Selecting one of the films that contain selenium by its electron affinity

We have 10 films that contain selenium. We want one whose electron affinity is 4.6 eV, give or take 0.1 eV. The electron affinity comes from PBE calculations in VASP 6.6.1, one crystal after another.

Earlier calculations give the band gap of each candidate:

```
candidate           crystal structure    film  band gap (eV)
ZnSe(11-20)                  wurtzite   6.1 Å          2.228
Sb4Te3Se3(010)                   C2/m   4.1 Å          1.510
PtSnSe4(110)                     Imma   5.4 Å          0.146
Hg2TeSe(11-20)                    R3m   4.6 Å          1.174
MgZn3Se2S2(11-20)                P3m1   8.0 Å          2.334
Zn4HgTeSe4(100)                  Imm2   8.4 Å          1.131
BaPSe3(010)                    P2_1/c   8.1 Å          0.150
Mg2Cd2TeSe3(11-20)               P3m1   4.4 Å          2.492
Cd3SeS2(11-20)                   P3m1   6.4 Å          1.643
TeSe(100)                          C2  22.0 Å          0.649
```

For films that contain selenium, a larger band gap mostly means a smaller electron affinity. We use this to choose the next candidate.

1. We calculate PtSnSe4(110) first. It gives 5.1 eV.
2. Too high. We move to a larger band gap and pick Zn4HgTeSe4(100), whose band gap is 1.131 eV. This gives 4.3 eV.
3. From a straight line through the two most recent points, a band gap of about 0.762 eV is expected to meet the target. Among those left, TeSe(100) (0.649 eV) is nearest, and its result is 4.6 eV.

The result is within the tolerance of the target. We have found the crystal.